### Searching films that contain titanium for a given density of states near the Fermi level

The candidates are 9 films that contain titanium. The goal is a density of states near the Fermi level of 0.70 states/eV per atom, within 0.02 states/eV per atom. Each candidate is calculated separately with PBEsol in the unnamed plane-wave code.

For each candidate, the mean nearest-neighbour distance is already known from earlier calculations. The table shows these values.

| candidate | crystal structure | film | mean nearest-neighbour distance (Å) |
|---|---|---|---|
| Ti5Te2Se3(11-20) | – | 8 Å, Te at the surface | 2.521 |
| TiTaSi4(100) | Amm2 | 8.8 Å | 2.475 |
| TiCrCN(11-20) | R3m | 5.9 Å | 1.877 |
| Ti3SeS2(010) | Cm | 6.5 Å | 2.408 |
| MgTi3Pd2(101) | – | 12 Å, Mg at the surface | 2.676 |
| Ti2SiGe(010) | P2_1/m | 3.6 Å | 2.521 |
| Hf2TiNbC4(010) | C2/m | 6.4 Å | 2.077 |
| HfTiN(100) | Cmmm | 6.9 Å | 2.097 |
| TiNbB2(010) | Amm2 | 6.5 Å | 2.028 |

Earlier results for films that contain titanium show that those with a larger mean nearest-neighbour distance mostly have a higher density of states near the Fermi level. This guides the choice of candidates.

The search starts with Ti3SeS2(010). The result is 0.78 states/eV per atom.

The value is too high. HfTiN(100) is calculated next, because its mean nearest-neighbour distance of 2.097 Å is smaller. The result is 0.71 states/eV per atom.

This value, 0.71 states/eV per atom for HfTiN(100), lies within the tolerance. The search is complete after two runs.